## Tuning the density of ZrHf2Ti2N5 (Imm2) by biaxial strain in the (100) plane

Target: a density of 9.22 g/cm³ for ZrHf2Ti2N5 (Imm2), within 0.02 g/cm³. Calculations with r2SCAN in VASP 6.6.1 search over biaxial strain in the (100) plane. Available settings for runs: -1.6, -0.8, 0, +0.8 and +1.6 %, and none in between.

The search starts at 0 % and gets 9.33 g/cm³.

The current value is too high. As stretching a crystal usually lowers its density, the search steps to +0.8 % and obtains 9.23 g/cm³.

The result lies within tolerance, and the search is complete after two runs.